## Finding the pressure that gives Y2PF3 (Cmmm) a chosen minimum direct gap

Which pressure gives Y2PF3 (Cmmm) a minimum direct gap of 0.832 eV, within 0.004 eV? To find out, we calculate the minimum direct gap with PBEsol in VASP at several settings. The choice is restricted to 0, 2, 4 and 6 GPa, since these are the only settings at which a run can be made.

Starting at 2 GPa, we find 0.897 eV. We are above the target, and one run cannot show the way. A second run, at 4 GPa, gives 0.867 eV. Drawing a straight line through the last two results, we expect the target at roughly 6.3 GPa. We run at 6 GPa, the closest available setting, and obtain 0.830 eV. The search is finished, since this value is close enough to 0.832 eV. It took three runs.